A search among crystals of space group P-6m2 that contain oxygen for a chosen shear modulus

We looked for a crystal with a shear modulus of 47.26 GPa, within 2.00 GPa, among 12 crystals of space group P-6m2 that contain oxygen. Each candidate was calculated in turn with r2SCAN in the unnamed plane-wave code. The volume per atom of each candidate was known from earlier calculations and is listed in the following table.

| candidate | volume per atom (Å³) |
|---|---|
| Y2ScAlO6 | 12.66 |
| CaZnO2 | 13.86 |
| ScAlIn2O6 | 11.86 |
| Al2InCuO4 | 10.82 |
| ScGaIn2O6 | 12.16 |
| LaScIn2O6 | 14.70 |
| BaSrO2 | 18.69 |
| Sc2InCuO4 | 13.50 |
| ScAlBi2O6 | 13.74 |
| Ga2InCuO4 | 11.77 |
| AlGaIn2O6 | 11.19 |
| LuGaIn2O6 | 12.77 |

For crystals of space group P-6m2 that contain oxygen, earlier work had found that the shear modulus tended to be lower when the volume per atom was larger. This served as a guide in choosing candidates.

The search began with Al2InCuO4, which gave 93.74 GPa. The value lay above the target. The next candidate therefore had a larger volume per atom: LaScIn2O6, with 14.70 Å³, which gave 21.25 GPa. A straight line through the last two results put the target at a volume per atom of about 13.31 Å³. Of the candidates left, Sc2InCuO4 came nearest, at 13.50 Å³, and it gave 58.51 GPa. A linear estimate from the last two results placed the target near a volume per atom of 13.86 Å³. The closest remaining candidate was CaZnO2, with 13.86 Å³, which gave 35.83 GPa. The result fell short of the target, and a candidate with a smaller volume per atom was chosen, ScAlBi2O6 at 13.74 Å³. This gave 48.60 GPa. The search ended with ScAlBi2O6, whose value of 48.60 GPa was close enough to 47.26 GPa.